At what biaxial strain in the (0001) plane does AlInO3 (R3m) arrive at a volume per atom of 11.106 Å³, give or take 0.030 Å³? The search below answers this with PBEsol calculations in Quantum ESPRESSO. Runs are available at -2.4, -1.2, 0, +1.2 and +2.4 % and at no other settings.

Starting at 0 %, the calculation returns 10.885 Å³.
It is known that stretching a crystal usually gives it more volume. Since the value found so far is too low, the search shifts accordingly to +2.4 %, where the result is 11.184 Å³.
Since the results at 0 % and +2.4 % bracket the target, the search moves to +1.2 %, in between them, and obtains 11.038 Å³.
Settings +1.2 % and +2.4 % sit next to each other in the available range, and the target of 11.106 Å³ falls between their results. Neither is close enough to count, however. The best that can be offered is +1.2 %, which gives 11.038 Å³, together with a linear estimate of about +1.8 % for where the target would be reached.